Here we look for a crystal among 12 crystals that contain sulfur with a band gap of 2.275 eV, within 0.070 eV, calculating the band gap with DD-RSH-CAM in VASP candidate by candidate. The structures used here come from an earlier relaxation with r2SCAN+D3(BJ).

The table below gives the known mean atomic mass for each candidate.

```
candidate	structure	mean atomic mass (u)
CSO	R3m	20.02
Ga3InS4	Cm	56.53
Bi2Te2S	R-3m	141.04
Ga2SeS	R3m	62.62
PtS2	CdI2 type	86.40
HfS2	CdI2 type	80.87
In4Se3S	P1	91.03
In4SeS3	P1	79.30
Al2SeS	R3m	41.25
In2SeS	R3m	85.17
SnS2	CdI2 type	60.94
WTeS	R3m	114.50
```

The choice here is guided by earlier results for crystals that contain sulfur, where a higher mean atomic mass has mostly come with a smaller band gap.

The first candidate is Ga3InS4, and its band gap comes out as 2.567 eV. To bring the value down, a crystal with a higher mean atomic mass is needed. SnS2, with a mean atomic mass of 60.94 u, gives 2.675 eV. SnS2 breaks the rule of thumb, moving away from the target. So the mean atomic mass is only a rough guide, and the search goes on from here. Since the result is above the target, a crystal with a higher mean atomic mass comes next. Ga2SeS, at 62.62 u, gives 2.245 eV. That matches 2.275 eV within the tolerance, so this crystal is the one sought, found after three runs.